The target is a minimum direct gap of 2.745 eV for SiC (P-6m2), within 0.005 eV, and the setting to find is the strain along [11-20] under uniaxial stress. The runs used HSE06@PBE in GPAW. The crystal structures had been relaxed with rev-vdW-DF2 before these calculations. We can only run the calculations at -3, -2, -1 and 0 %.

Run one, at -2 %: 2.728 eV. The value is too low. With only one run the direction is unknown, so I tried 0 %, which gives 2.656 eV. That moved away from the target. Going to the other side, at -3 %, gives 2.748 eV. This meets the target of 2.745 eV within the tolerance, and the search stops after three runs.

Here are the runs, in the order in which they were made:

| strain (%) | minimum direct gap (eV) |
|---|---|
| -2 | 2.728 |
| 0 | 2.656 |
| -3 | 2.748 |